**Required pressure for a target lattice parameter a in ScNbO4 (P-4m2)**

This memo tracks a search on ScNbO4 (P-4m2). The pressure is varied until the lattice parameter a is 3.5098 Å within 0.0040 Å. All runs use PBE in Quantum ESPRESSO 7.5. The run grid is fixed at 0, 5, 10, 15 and 20 GPa. Points between these settings cannot be run.

At 20 GPa, the first calculation gives 3.4298 Å. It is known that pressure usually shortens the lattice parameters. The value is too low, so 15 GPa is the next setting. It gives 3.4478 Å. By a straight line through the last two results, the target lies at about -2.2 GPa. Closest setting: 0 GPa. It gives 3.5113 Å. This falls within the tolerance, and the search is done.

Table of all runs, in the order performed:

| pressure (GPa) | a (Å) |
|---|---|
| 20 | 3.4298 |
| 15 | 3.4478 |
| 0 | 3.5113 |